Adjusting pressure to reach a chosen minimum direct gap in Al2GaBN4 (P3m1)

Goal: a minimum direct gap of 3.679 eV (tolerance 0.020 eV) for Al2GaBN4 (P3m1), by adjusting the pressure. Method: optB88-vdW in CP2K 2026.2. I took the structures from an earlier relaxation at the PBEsol level. My runs are restricted to a fixed set of settings, namely 0, 3, 6, 9 and 12 GPa.

The first run, at 0 GPa, gave 3.507 eV. I started at the end of the available range and got a value that was too low. That leaves only the settings on one side, and I continued with 6 GPa, which gave 3.682 eV. The result lies within the tolerance of the target, so no further runs are needed. The exact target of 3.679 eV corresponds to roughly 5.90 GPa, interpolated between the runs.